**Finding the pressure that gives MoAsI (Pnma) a set lattice parameter a**

Target: a lattice parameter a of 6.27 Å for MoAsI (Pnma), within 0.01 Å. Calculations with PBE+D3(BJ) in GPAW 26.7.0 search over pressure. Available settings for runs: 0, 2, 4 and 6 GPa, and none in between.

The search starts at 4 GPa and gets 6.23 Å. The current value is too low. As pressure usually shortens the lattice parameters, the search steps to 0 GPa and obtains 6.32 Å. A straight line through the last two runs reaches the target at about 2.2 GPa. The nearest available setting, 2 GPa, gives 6.27 Å. That is close enough to 6.27 Å, within tolerance, so no further run is made.

Every run described, listed in order:

| pressure (GPa) | a (Å) |
|---|---|
| 4 | 6.23 |
| 0 | 6.32 |
| 2 | 6.27 |